# Searching crystals of space group P3m1 that contain nitrogen for a crystal with a wanted density of states near the Fermi level

We search 11 crystals of space group P3m1 that contain nitrogen for one with a density of states near the Fermi level of 0.33 states/eV per atom (to within 0.01 states/eV per atom), calculating candidates one by one with WC in SIESTA. All structures had been relaxed with r2SCAN before these calculations. The table below gives the known mean atomic mass of every candidate.

```
candidate,mean atomic mass (u)
HfTiNbN3,60.2
HfNbAlN3,56.7
Ti3NbAl2N2,39.8
TaMoN2,76.2
ZrHfNbN3,67.4
Ti3TaAl2N2,50.8
ZrTi2CN2,37.8
NbWCN,75.7
Ti3VAl2N2,34.6
Ta2VWN4,81.6
Ti3Al2RuN2,40.8
```

Since earlier results for crystals of space group P3m1 that contain nitrogen mostly pair a higher mean atomic mass with a lower density of states near the Fermi level, we choose candidates accordingly.

Our first calculation, for Ti3VAl2N2, yields 0.54 states/eV per atom. The result is above the target. Next is HfTiNbN3, with a higher mean atomic mass of 60.2 u, giving 0.38 states/eV per atom. By a linear estimate the target lies at a mean atomic mass of about 68.2 u. ZrHfNbN3 (67.4 u) is the nearest candidate left and gives 0.34 states/eV per atom. This crystal fits the search, and no further candidates need to be checked.